Using GPAW with HSE06@PBE, we calculate the band gap of one candidate at a time until one of the 9 crystals of space group P2_1 that contain germanium comes within 0.10 eV of 0.44 eV. Before these calculations, the structures had been relaxed with r2SCAN, which is not the method used for the values here. The table below lists the mean atomic mass of each candidate, which is already known.

| candidate | mean atomic mass (u) |
|---|---|
| SiGeAs2O | 53.3 |
| Mg2SiGeN4 | 25.7 |
| Zn2SiGeN4 | 35.9 |
| NaAgGeS3 | 49.9 |
| Ru2SiGe | 75.7 |
| SiGeSn2O8 | 38.8 |
| LiAgGeS3 | 47.3 |
| SiGeN2O | 28.9 |
| SiGeP2O | 35.7 |

The search is guided by a trend seen in earlier results for crystals of space group P2_1 that contain germanium, where a higher mean atomic mass mostly goes with a smaller band gap.

For LiAgGeS3, our first candidate, the calculation gives 2.86 eV. The result is above the target, so the next candidate should have a higher mean atomic mass. We take Ru2SiGe, whose mean atomic mass is 75.7 u, and get 0.37 eV. This result agrees with 0.44 eV within the tolerance, and the search ends with this crystal after two runs.